Among 11 films that contain molybdenum, one is sought whose surface energy equals 3.29 J/m² to within 0.05 J/m². Candidates are calculated one by one with PBEsol in GPAW.

Earlier calculations give the mean nearest-neighbour distance for every candidate. The values are as follows.

| candidate | crystal structure | film | mean nearest-neighbour distance (Å) |
|---|---|---|---|
| NbMo3(0001) | R-3m | 5.5 Å | 2.54 |
| MoSiGe(100) | Pnma | 6.2 Å | 2.51 |
| MoC(110) | zinc blende | 4.9 Å | 1.95 |
| W2MoSi4Ge2(100) | Fmm2 | 9.2 Å | 2.54 |
| Nb2WMo2(0001) | R-3m | 9.2 Å | 2.62 |
| WMoN2(100) | Imm2 | 7.1 Å | 2.11 |
| Nb3Co2Mo(110) | Fmm2 | 8.5 Å | 2.47 |
| WMo3(010) | Immm | 8.9 Å | 2.65 |
| NbMo(100) | P2/m | 9.3 Å | 2.61 |
| WMo(110) | Cmme | 7.7 Å | 2.57 |
| Ni2Mo(001) | Immm | 7.6 Å | 2.50 |

Earlier results for films that contain molybdenum show that those with a larger mean nearest-neighbour distance mostly have a higher surface energy. This guides the choice.

WMo(110) is calculated first and gives a surface energy of 3.60 J/m².

Since the value is too high, the search moves to a smaller mean nearest-neighbour distance. Nb3Co2Mo(110), with 2.47 Å, gives 2.96 J/m².

A straight line through the last two results puts the target at a mean nearest-neighbour distance of about 2.52 Å. Of the remaining candidates, MoSiGe(100) is nearest, with 2.51 Å. It gives 2.25 J/m².

The result for MoSiGe(100) moved away from the target, against the rule of thumb. The mean nearest-neighbour distance is evidently not all that counts. The search continues. Since the value is too low, the search moves to a larger mean nearest-neighbour distance. NbMo3(0001), with 2.54 Å, gives 3.32 J/m².

This crystal fulfils the condition. The search ends after four runs.